## Volume per atom of ZrHfSeC (R3m) as a function of biaxial strain in the (0001) plane

For ZrHfSeC (R3m), the question is which biaxial strain in the (0001) plane gives a volume per atom of 16.6 Å³ within 0.1 Å³. Each run is a WC calculation in SIESTA. The answer is limited to the computed settings, which are -2.4, -1.2, 0, +1.2 and +2.4 %.

The first run, at 0 %, gives 16.1 Å³. The value so far is too low. Since stretching a crystal usually gives it more volume, the next run uses +1.2 %, which gives 16.4 Å³. A straight line through the last two runs reaches the target at about +2.0 %. The nearest available setting, +2.4 %, gives 16.6 Å³. This value is close enough to 16.6 Å³, so no further runs are needed. Total: three runs.